Finding the pressure that gives TaVO5 (Cmcm) a chosen mean nearest-neighbour distance

Our target is a mean nearest-neighbour distance of 1.797 Å for TaVO5 (Cmcm), with a tolerance of 0.001 Å. The setting we vary is the pressure, and each run uses PBEsol in SIESTA 5.4.2. The workflow can run calculations only at 0, 2, 4 and 6 GPa.

A first run at 0 GPa yields 1.804 Å.
The current value is too high. Since pressure usually brings the atoms closer together, the next setting has to lie on the side that corrects this, which is 4 GPa. It gives 1.789 Å.
A straight line through the last two runs reaches the target at about 1.9 GPa. The nearest setting available is 2 GPa, which gives 1.797 Å.
This meets the target within the tolerance, and the search is complete after three runs.